### Picking one crystal from crystals of space group C2 by its effective hole mass

The question is which of 16 crystals of space group C2 reaches an effective hole mass of 2.88 mₑ, within 0.10 mₑ. Candidates are calculated one after another using PBE in GPAW 26.7.0. These calculations use structures previously relaxed with PBEsol.

Each candidate and its band gap, computed earlier:

| candidate | band gap (eV) |
|---|---|
| NaLi2AgH8N4 | 2.3 |
| ScInCu2W4O16 | 0.8 |
| SiS2 | 2.2 |
| AlGa2SbAs2 | 0.6 |
| Ge2Se3S | 1.5 |
| MgHgSnSe2S2 | 1.3 |
| Al2Ga4SbAs4P | 0.7 |
| Si3SnO8 | 3.6 |
| NaLi3H8N4 | 2.7 |
| Sn3CO8 | 1.0 |
| CdHgSnSe2S2 | 0.9 |
| Ge3CO8 | 3.5 |
| Si3CO8 | 6.0 |
| Ga3In5Se8 | 0.4 |
| Hf2Se3S | 1.7 |
| LiAl4Ag3O8 | 1.3 |

For crystals of space group C2, earlier calculations found a larger effective hole mass mostly where the band gap is larger. The next candidate is picked on that basis. A first calculation for AlGa2SbAs2 gives 0.11 mₑ. Since the value is too low, Si3SnO8 is tried next for its larger band gap of 3.6 eV. It gives 3.77 mₑ. Linear estimate from the last two results: a band gap of about 2.9 eV. Next is NaLi3H8N4 (2.7 eV), the closest left, with 2.86 mₑ. That matches the target of 2.88 mₑ within the tolerance. Search done after three runs.